## Picking one of the films that contain tellurium by its ionisation energy

The target was an ionisation energy of 5.85 eV, within 0.05 eV, and the candidates were 9 films that contain tellurium. I calculated them one at a time with r2SCAN in the unnamed code. All structures had been relaxed with PBEsol first, and the calculations here were done on those. I started from the band gap values that earlier calculations had produced for the candidates:

| candidate | crystal structure | film | band gap (eV) |
|---|---|---|---|
| Sn3Te2S(10-10) | P-3m1 | 7.5 Å | 0.7 |
| Pb5TeSeS3(11-20) | R3m | 8.6 Å | 1.4 |
| GeSnSb2Te5(010) | Cm | 6.1 Å | 0.6 |
| CuBiTeO(100) | P4/nmm | 8.0 Å | 0.2 |
| Sn3Te2Se(10-10) | P-3m1 | 7.6 Å | 0.6 |
| Ge2BiSbTe5(010) | Cm | 6.1 Å | 0.7 |
| CdTe(10-10) | P3_121 | 5.2 Å | 1.6 |
| ScZn2Te3H(11-20) | P-6m2 | 3.9 Å | 1.1 |
| Pb4TeSe2S(110) | P4mm | 12.3 Å | 1.0 |

Earlier results for films that contain tellurium showed that those with a larger band gap mostly had a higher ionisation energy, so I used that to guide the choice.

My first pick was Sn3Te2Se(10-10), with a result of 4.98 eV.

That was too low, so I took a crystal with a larger band gap next: ScZn2Te3H(11-20), with a band gap of 1.1 eV. It gave 5.85 eV.

That was within the tolerance of the target, so this crystal was the one I was looking for.